Calculations with PBE in CP2K 2026.2 are used to find at which pressure the lattice parameter a of HfTiSiGe (Pmm2) comes to 3.75 Å, within 0.01 Å. Calculations can be done at 0, 2, 4, 6 and 8 GPa only.

At 0 GPa, the first run gives 3.82 Å.

The current result is too high. It is known that pressure usually shortens the lattice parameters. This points to 2 GPa, which gives 3.80 Å.

That moved toward the target but fell short. At 4 GPa, further on, the result is 3.79 Å.

We go further in the same direction, to 6 GPa. The result is 3.77 Å.

From a straight line through the last two points, the target lies at about 8.0 GPa. The run at 8 GPa gives 3.75 Å.

The result meets the target of 3.75 Å within the tolerance. The search ends after five runs.